One by one, 14 crystals of space group I-4m2 are calculated with HSE06 in the unnamed code, with the goal of finding a band gap of 0.645 eV within 0.100 eV. The crystal structures entering these calculations had been relaxed with PBE in a prior step.

For every candidate, the mean atomic mass is known in advance and is given in the following table.

| candidate | mean atomic mass (u) |
|---|---|
| LuAgSO | 82.7 |
| TaFeO4 | 50.1 |
| Al3Ga2P5 | 37.5 |
| GdV2BiO8 | 49.7 |
| Si9Ge | 32.5 |
| GaIn4As2P3 | 77.2 |
| NbFeO4 | 35.5 |
| Ga2PbTe4 | 122.4 |
| Si4SnC5 | 29.1 |
| Si9Sn | 37.1 |
| GdErV2O8 | 46.2 |
| Ga2In3P5 | 63.9 |
| In2GeTe2S2 | 88.8 |
| AlGa2In2P5 | 55.1 |

For crystals of space group I-4m2, earlier results indicate that the band gap is mostly smaller where the mean atomic mass is higher. This relation helps in choosing which candidate to try.

We begin with AlGa2In2P5, for which the calculation gives 1.873 eV. This is too high, so a crystal with a higher mean atomic mass is chosen next: LuAgSO, with a mean atomic mass of 82.7 u. It gives 0.682 eV. The search thus ends with this crystal, which matches the target of 0.645 eV within the tolerance. In total it took two runs.